# The density across crystals of two elements and the search for a chosen value

Among 12 crystals of two elements, the search is for a crystal with a density of 4.221 g/cm³, within 0.200 g/cm³, and the candidates are taken one by one and calculated with PBEsol using the unnamed plane-wave code. For all candidates the mean atomic mass is known in advance, as the following table shows.

| candidate | structure | mean atomic mass (u) |
|---|---|---|
| VN | P-62m | 32.47 |
| TaW2 | CdI2 type | 182.88 |
| LaN | rock salt | 76.46 |
| Si2C | C2/m | 22.73 |
| SnAs | I4mm | 96.82 |
| PbBr2 | Pnma | 122.34 |
| GaIn | R-3m | 92.27 |
| GaSe | Pnnm | 74.35 |
| Cr2N | P-31m | 39.33 |
| Co3B | Pnma | 46.90 |
| AgSn3 | I4/mmm | 116.00 |
| Ba3Au2 | R-3 | 161.19 |

The choice of candidates is guided by earlier results for crystals of two elements, in which the density is mostly higher where the mean atomic mass is higher.

The first crystal calculated is Co3B, which gives 8.638 g/cm³. Since this is too high, a crystal with a lower mean atomic mass is taken next: Si2C, with a mean atomic mass of 22.73 u, which gives 3.260 g/cm³. A linear estimate based on the last two results suggests a mean atomic mass of about 27.05 u. Of the remaining crystals, VN (32.47 u) lies nearest to this, and its result is 5.972 g/cm³. Across the three runs carried out, no crystal met the requirement. The guiding rule and the values already obtained indicate that the desired mean atomic mass should lie between 22.73 u and 32.47 u, and because none of the untried candidates falls inside these bounds, the search was brought to an end. The nearest value was found for Si2C, namely 3.260 g/cm³.